The aim is to find the biaxial strain in the (010) plane that gives Mo2Te3Se (Imm2) a mean nearest-neighbour distance of 2.6505 Å, to within 0.0010 Å. We run calculations with LDA in SIESTA 5.4.2 to find it. The runs are limited to -1, 0, +1 and +2 %.

We begin with a run at 0 %. It gives 2.6568 Å. It is known that stretching a crystal usually moves its atoms apart. The current value is too high, so the next setting was -1 %. This run gave 2.6508 Å. That is close enough to the target of 2.6505 Å. The search stops here.